We want the biaxial strain in the (010) plane at which TaGaO4 (Cmc2_1) has a band gap of 2.320 eV, to within 0.010 eV. The runs below use PBE in CP2K 2026.2. For this question, the choice is limited to -2, -1, 0, +1 and +2 %, since those are the only settings at which runs are possible.

The first run, at 0 %, gives 2.381 eV.

Too high. One run is not enough to know which way to go, so the next run is at -1 %. It gives 2.313 eV. That meets the target within the tolerance, which ends the search after two runs.